Target band gap among crystals that contain magnesium

The band gap was to come to 1.422 eV, within 0.100 eV, for one of 9 crystals that contain magnesium. The candidates were calculated singly with LDA in GPAW 26.7.0. The structures used here came from an earlier relaxation with PBE.

For all candidates the mean atomic mass was known in advance:

| candidate | mean atomic mass (u) |
|---|---|
| Li2MgGe2Sn (R3m) | 50 |
| MgZnCd2Te4 (Cm) | 103 |
| Mg2Zn2TeSe2S (P-42_1m) | 62 |
| Mg2AlIn3S8 (R-3m) | 48 |
| MgPd2PtN3F3 (Pm) | 53 |
| MgZnO2 (R-3m) | 30 |
| Mg2ScTaO6 (Pmm2) | 37 |
| Li2Mg3As2Se (P4/mmm) | 39 |
| Mg2HfSiO6 (R3) | 35 |

Among crystals that contain magnesium, earlier results had shown that the band gap was mostly smaller where the mean atomic mass was higher. The candidates were picked with this in mind. The first candidate was MgZnCd2Te4, with a band gap of 0.776 eV. Too low, so the search moved to a lower mean atomic mass, choosing Mg2Zn2TeSe2S at 62 u. It gave 1.490 eV. Mg2Zn2TeSe2S gave 1.490 eV, which met the target. In all, two runs were made.